Using PET-OMAD-S in UPET, we calculate the shear modulus of 13 crystals that contain aluminium one at a time until we find one at 71 GPa, within 3 GPa. For each candidate, the volume per atom is known from previous calculations, as listed below.

```
candidate     structure  volume per atom (Å³)
Al3InAs3P          Pmm2                23.445
Al4PN3            P-43m                12.655
YAlInN3            C2/m                11.946
Al3Ga3AsN5           Cm                12.514
AlGaIn2As4        P-42m                25.426
AlGa3In4N8           Pm                13.200
Al2GaIn3As6        P3m1                25.506
AlB12C2            R-3m                 7.672
Zn2AlCuS4         I-42m                18.629
AlGa2InS6            R3                18.732
AlGaAsP      I2_12_12_1                21.498
Al6AsPN4           P3m1                13.384
Al4SbAs3          P-43m                24.384
```

We let earlier results guide the search. For crystals that contain aluminium, those with a larger volume per atom have mostly shown a lower shear modulus.

The first candidate is YAlInN3, and its shear modulus comes out as 102 GPa. Too high. We therefore moved to a larger volume per atom and took Zn2AlCuS4, with 18.629 Å³. It yields 34 GPa. From a linear estimate through the last two points, the target corresponds to a volume per atom near 14.993 Å³. The closest candidate left is Al6AsPN4, at 13.384 Å³, which yields 38 GPa. Too low. We therefore moved to a smaller volume per atom and took Al3Ga3AsN5, with 12.514 Å³. It yields 79 GPa. The target lies lower, so we went to a crystal with a larger volume per atom: AlGa3In4N8, at 13.200 Å³, which gives 71 GPa. This is within the tolerance, so this crystal is the one sought.